This search concerns Zn (diamond). We want the pressure at which its density is 5.05 g/cm³, within 0.07 g/cm³. All runs use PBE in the unnamed plane-wave code. You can run the calculation at -2, -1, 0, 0.3, 0.7, 1.5, 3, 5, 7.5 and 10 GPa, but at no other setting.

We start at 0 GPa. The result is 4.39 g/cm³. With 3 GPa we get 4.82 g/cm³. We chose this setting because the last value was too low and pressure raises the density. A straight line through the last two points crosses the target near 4.60 GPa. The closest setting we can run is 5 GPa. It gives 5.03 g/cm³. That meets the target of 5.05 g/cm³. No more runs are needed.